I wanted one of 11 sheets that contain antimony with an ionisation energy of 6.1 eV, within 0.1 eV. The candidates were calculated one by one with HSE06@PBE in GPAW. The crystal structures were relaxed beforehand with a different method, PBE.

The table below lists the band gap of each candidate, as known from earlier calculations.

| candidate | band gap (eV) |
|---|---|
| Bi5SbS9 | 1.474 |
| GaSb3Te4Se2 | 0.912 |
| Sb4Se5S | 1.369 |
| YGeSbSe4 | 1.676 |
| SnSb2Te4 | 0.846 |
| GeBiSbTe2Se2 | 1.246 |
| PbSb2Te4 | 1.157 |
| Bi5SbSe9 | 1.263 |
| GeBiSbS4 | 1.537 |
| GeBiSbTe3Se | 1.142 |
| Ge2SnSb6Te12 | 1.040 |

The earlier results for sheets that contain antimony point to a trend: a larger band gap mostly goes along with a higher ionisation energy. That's what guides the choice here.

I started with Sb4Se5S, which gives 5.5 eV. Too low. Moving to a larger band gap, the next candidate is YGeSbSe4 (1.676 eV), which gives 6.1 eV. This one meets the target of 6.1 eV, so the search ends here after two runs.